We have 9 crystals that contain lutetium. We look for one with an elastic constant C11 of 220.2 GPa, within 5.0 GPa. Each candidate is calculated separately with r2SCAN, using VASP 6.6.1. The table lists the formation energy for each candidate. These values come from earlier calculations.

| candidate | structure | formation energy (eV/atom) |
|---|---|---|
| LuNiP | half-Heusler | −1.040 |
| LuTlSe2 | R-3m | −1.552 |
| LuCuO3 | cubic perovskite | −1.967 |
| LuS | rock salt | −2.131 |
| Sr2LuFeO6 | Fm-3m | −2.757 |
| LuNiBi | half-Heusler | −0.704 |
| LuAl2 | cubic Laves | −0.551 |
| LuNiSb | half-Heusler | −0.964 |
| Lu3TlC | Pm-3m | −0.672 |

Earlier results for crystals that contain lutetium show that those with a higher formation energy mostly have a lower elastic constant C11. We use this to choose the next candidate.

1. The first candidate is LuNiSb. Its elastic constant C11 comes out as 210.9 GPa.
2. We are too low. A crystal with a lower formation energy should help. LuNiP has −1.040 eV/atom and gives 217.9 GPa.

This crystal is the one we were looking for.